This section asks which biaxial strain in the plane normal to [001] gives Ta (bcc) a shortest interatomic distance of 2.853 Å, within 0.001 Å, and answers it with r2SCAN calculations in the unnamed code. Calculations can be done at -3, -2.5, -2, -1.5, -1, -0.5 and 0 % and at no other setting.

A first calculation at 0 % yields 2.863 Å. It is known that stretching a crystal usually moves its atoms apart. With the current value too high, the search continues at −0.5 %, which yields 2.859 Å. The last step went the right way but not far enough, so the next run is at −1 %, further on. It gives 2.856 Å. The last two runs, joined by a straight line, point to about −1.50 %. At −1.5 %, the nearest setting available, the result is 2.853 Å. The result lies close enough to 2.853 Å, so the search stops after four runs.

Every run described above is included in the table below, which keeps the order in which the runs were made.

```
strain (%),shortest distance (Å)
0,2.863
-0.5,2.859
-1,2.856
-1.5,2.853
```